At which biaxial strain in the (0001) plane does the band gap of MoSeS (P6_3mc) reach 0.69 eV, to within 0.01 eV? Calculations with rev-vdW-DF2 in Quantum ESPRESSO 7.5 answer this. The choice is restricted to -1, 0, +1 and +2 %.

First run at -1 %: the result is 0.80 eV.

Since the first run sat at the edge of the available settings and its value was too high, the remaining settings all lie on one side. Of these, 0 % is tried next and gives 0.77 eV.

A straight line through the two latest points meets the target at roughly +2.7 %. Next is +2 %, the nearest available, giving 0.69 eV.

This is close enough, and the search ends.